The target is a density of 4.618 g/cm³, within 0.100 g/cm³, among 11 crystals of space group Pm-3m that contain phosphorus. We evaluate the candidates singly with SevenNet-0 in SevenNet. The following table lists the mean atomic mass, known beforehand for every candidate.

| candidate | mean atomic mass (u) |
|---|---|
| Ca3PCl3 | 36.8 |
| Cr3GaP | 51.3 |
| Sn4AsP3 | 80.3 |
| Mg3PN | 23.6 |
| Y4PS3 | 60.3 |
| Y4P3S | 60.1 |
| Y3InP4 | 63.2 |
| Sn4As3P | 91.3 |
| Ca3PF3 | 29.7 |
| Ca3GeP | 44.8 |
| Al4As3P | 45.5 |

Among crystals of space group Pm-3m that contain phosphorus, a higher mean atomic mass mostly goes with a higher density, according to earlier results. The search uses this to pick the next candidate. We begin with Ca3PF3, which gives 2.280 g/cm³. The result falls short of the target. We therefore pick Y4PS3, whose mean atomic mass is higher at 60.3 u, and obtain 4.634 g/cm³. The search therefore ends with this crystal after two runs.